The target here is a mean nearest-neighbour distance of 2.5278 Å for Al2CoRu (P4/mmm), accepted within 0.0005 Å. Runs at different values of the strain along [110] under uniaxial stress are calculated with PBEsol in VASP 6.6.1 until one meets it. No run can be made at settings other than -1, 0, +1 and +2 %.

A first run is made at 0 %. It gives 2.5203 Å.

The current result is too low. Since stretching a crystal usually moves its atoms apart, the next setting is chosen on the side that corrects this, which is +2 %. It gives 2.5275 Å. This value matches 2.5278 Å within the tolerance, which ends the search.